The aim of this part of the work was to locate the biaxial strain in the (001) plane for which the mean nearest-neighbour distance of Hf3NbO8 (P-4m2) equals 2.055 Å within a tolerance of 0.002 Å. The calculations were carried out with PET-OMat-S in UPET 0.3.1. Since runs are possible only at -2, -1, 0, +1 and +2 %, the answer is restricted to these values.

The first calculation, at 0 %, gives 2.065 Å. It is known that stretching a crystal usually moves its atoms apart. As the current result was too high, this pointed to -2 % as the next setting, and the run there gave 2.046 Å.

The straight line defined by the last two results crosses the target at approximately -1.1 %, so the next run was made at -1 %, the nearest available setting. It yields 2.056 Å. This is close enough to the target of 2.055 Å to fall within the tolerance, which ended the search.